**ZnSn3O4 (P4mm): volume per atom controlled by pressure**

A series of r2SCAN+rVV10 calculations with the unnamed code was used to identify the pressure at which the volume per atom of ZnSn3O4 (P4mm) comes to 14.93 Å³, within 0.10 Å³. Calculations are available only at the following settings: 0, 1.5, 3, 4.5 and 6 GPa.

The first run, at 1.5 GPa, gives 16.23 Å³. It is known that pressure lowers the volume per atom. As the value so far was too high, the search moved to 3 GPa, where the result was 15.68 Å³. A straight line through the last two runs reaches the target at about 5.0 GPa. The nearest available setting, 4.5 GPa, gives 15.24 Å³. The straight line through the last two points meets the target at roughly 5.6 GPa. We therefore ran 6 GPa, the nearest available setting, and obtained 14.88 Å³. This agrees with the target of 14.93 Å³ within the tolerance, and the search ends after four runs.